**Searching crystals of space group P3m1 that contain selenium for a target density of states near the Fermi level**

Which of 11 crystals of space group P3m1 that contain selenium has a density of states near the Fermi level of 0.481 states/eV per atom, within 0.010 states/eV per atom? We calculated the density of states near the Fermi level for one candidate at a time with PBE in VASP 6.6.1. Each candidate's mean atomic mass, already known, is given below.

| candidate | mean atomic mass (u) |
|---|---|
| Cu4SeS3 | 53.67 |
| MgCu3Se2S2 | 54.63 |
| Co2Pd2Te2SeS | 87.12 |
| Cu4Te2SeS | 77.55 |
| KNaNbSe2 | 62.59 |
| ZnCuSeS | 59.99 |
| Mn2Hg2Te3Se | 121.60 |
| RbNaNbSe2 | 71.86 |
| PdTeSe | 104.33 |
| ZrHfTiSe6 | 87.93 |
| CsNaNbSe2 | 81.35 |

Earlier results for crystals of space group P3m1 that contain selenium suggest that the density of states near the Fermi level is mostly lower where the mean atomic mass is higher, and the search uses this as a guide.

The first candidate is Cu4SeS3, with a density of states near the Fermi level of 0.847 states/eV per atom.

The value is too high, so the next candidate, PdTeSe, has a higher mean atomic mass (104.33 u). It yields 0.447 states/eV per atom.

The result is below the target, so we moved to ZrHfTiSe6, whose mean atomic mass is lower at 87.93 u. It gives 0.481 states/eV per atom.

So this is the one, and the search is complete after three runs.